To identify which of 12 crystals that contain lutetium reaches an electronic permittivity of 8.67 within 0.03, the electronic permittivity is calculated candidate by candidate with PBEsol as implemented in the unnamed plane-wave code. The following table lists the candidates together with their minimum direct gap, taken from earlier calculations.

| candidate | minimum direct gap (eV) |
|---|---|
| LuSc2AlO6 (P-6m2) | 3.6 |
| LaLuSe3 (Pnma) | 1.7 |
| LuGaO3 (R-3c) | 3.8 |
| Lu2O3 (C2/m) | 3.7 |
| LuVO4 (I4_1/amd) | 2.9 |
| LuTaO4 (Cmc2_1) | 3.8 |
| Lu2Hf2O7 (Fd-3m) | 2.5 |
| Lu2CdSiO6 (R-3) | 3.7 |
| LuScF6 (P2/m) | 5.1 |
| LaLuAl2O6 (P4/mmm) | 3.4 |
| KLuS2 (R-3m) | 3.0 |
| Lu3Si5N9O (Pbcm) | 3.1 |

Among crystals that contain lutetium, a larger minimum direct gap has been found in earlier results to go mostly with a lower electronic permittivity, and the selection was guided accordingly. Calculation of KLuS2 as the first candidate yields 5.15. The value is too low, and LaLuSe3, having a smaller minimum direct gap of 1.7 eV, is therefore examined. It gives 8.66. This crystal meets the target within the tolerance and is thus the one being looked for.